## Search over biaxial strain in its plane for a target ionisation energy of GeSnSe4 (single layer)

Target: an ionisation energy of 5.953 eV for GeSnSe4 (single layer), within 0.010 eV. Parameter: biaxial strain in its plane. Method: LDA in GPAW. Only the settings 0, +0.8, +1.6 and +2.4 % can be run.

A first calculation at 0 % yields 5.874 eV. Because the first run was made at an end setting and gave a value below the target, the search can continue on one side only. The next run uses +1.6 % and gives 6.042 eV. A straight line through the last two runs reaches the target at about +0.75 %. The nearest available setting is +0.8 %, which gives 5.960 eV. This meets the target of 5.953 eV within the tolerance, and the search stops here.